My target is a volume per atom of 10.77 Å³ for Ir (fcc), with a tolerance of 0.20 Å³. I vary the share of Ir replaced by Ni and calculate each setting with SevenNet-l3i5 in SevenNet. I have set up calculations at 0, 25, 50, 75 and 100 % only. Settings between these values are not possible.

At 0 % I get 14.56 Å³. Since the first value, taken at one end of the available settings, was too high, the remaining candidates all lie on a single side. Next comes 50 %, and it gives 12.69 Å³. The result is still short of the target, so I went further, to 100 %. The result there is 10.83 Å³. This is within the tolerance, so I stopped the search after three runs.